## Films that contain bromine: screening for a target minimum direct gap

The task is to find which of 15 films that contain bromine has a minimum direct gap of 2.7 eV, within 0.1 eV. The minimum direct gap is calculated for one candidate at a time with PBEsol in GPAW.

The mean nearest-neighbour distance of each candidate is known from earlier calculations and is listed below.

| candidate | crystal structure | film | mean nearest-neighbour distance (Å) |
|---|---|---|---|
| Na2BrCl(110) | P4/mmm | 14.4 Å | 2.841 |
| Tl2BrCl(11-20) | R-3m | 6.8 Å | 3.110 |
| Cs3I2Br(100) | Cmmm | 6.3 Å | 3.712 |
| CuBr(110) | zinc blende | 3.9 Å | 2.343 |
| BaBr2(001) | Pnma | 19.7 Å | 3.212 |
| Ge4Br(111) | – | 13 Å, H-capped, Br at the surface | 2.402 |
| Rb2IBr(110) | P4/mmm | 10.6 Å | 3.466 |
| CsRbSiI5Br(010) | Imm2 | 7.9 Å | 2.841 |
| NaBr(110) | rock salt | 4.2 Å | 2.789 |
| Ca2BrN(11-20) | R-3m | 3.7 Å | 2.385 |
| AgBr(110) | – | 14 Å, Ag at the surface | 2.778 |
| CaCdAsBr(11-20) | P-6m2 | 7.2 Å | 2.693 |
| RbBr(110) | rock salt | 12.1 Å | 3.356 |
| Hg2PBr(11-20) | R3m | 6.4 Å | 2.462 |
| Cs2SnBr6(111) | Fm-3m | 12.5 Å | 2.871 |

Earlier results for films that contain bromine show that those with a larger mean nearest-neighbour distance mostly have a larger minimum direct gap. This trend guides the choice of candidates here.

First, Cs2SnBr6(111) was calculated, giving 1.5 eV.

Too low. Following the rule of thumb, BaBr2(001) was chosen next for its larger mean nearest-neighbour distance of 3.212 Å, and it gave 4.3 eV.

The straight line through the two latest results met the target at a mean nearest-neighbour distance of about 3.017 Å, and Tl2BrCl(11-20), at 3.110 Å, was the nearest candidate left. It gave 1.8 eV.

The search ends here without a match. On the results so far and the rule that guided the search, the wanted crystal should have a mean nearest-neighbour distance between 3.110 Å and 3.212 Å, yet none of the untried candidates falls in that range. The closest result was that of Tl2BrCl(11-20), at 1.8 eV.